Calculations with PBEsol+U in SIESTA are used to find out at which pressure the lattice parameter b of Ta3VO10 (Pm) equals 3.61 Å, within 0.01 Å. Only the following settings are available for runs: 0, 3, 6 and 12 GPa.

A first calculation at 3 GPa yields 3.73 Å. Here pressure usually shortens the lattice parameters. With the value so far too high, that places the next run at 6 GPa, and the result there is 3.68 Å. The linear estimate from the last two runs is about 10.2 GPa. The nearest setting we can use is 12 GPa, and it yields 3.61 Å. This result is close enough to the target of 3.61 Å, and we stop here after three runs.